My aim was to find the biaxial strain in the (0001) plane for which the in-plane stress of Ge (P6_3/mmc) comes to -1.6 GPa with an accuracy of 0.3 GPa. I did this with PET-OMat-S in UPET. I could only run the calculations at -2.4, -1.2, +1.2 and +2.4 %.

The first calculation was at +2.4 %, and the result was 3.0 GPa. Because more stretching needs more tensile stress, and my value was too high, I tried -1.2 % next and obtained -1.8 GPa.

That is close enough to the target of -1.6 GPa, and the search ended after two runs. If I interpolate between the runs, exactly -1.6 GPa would be reached at about -1.05 %.